I searched for the strain along [001] under uniaxial stress that gave Ba2ZrSnO6 (P4/mmm) a mean nearest-neighbour distance of 2.2760 Å within 0.0001 Å, calculating each setting with PBEsol in CP2K 2026.2. The set of settings open to calculation was -1.5, 0, +1.5 and +3 %, and nothing else.

The first run, at 0 %, gave 2.2665 Å. The result so far was too low, and stretching a crystal usually moves its atoms apart. That pointed to +1.5 % as the next setting, which gave 2.2756 Å. The step was in the right direction but too small. Going further to +3 % gave 2.2759 Å. With that run inside the tolerance, the search was complete after three runs.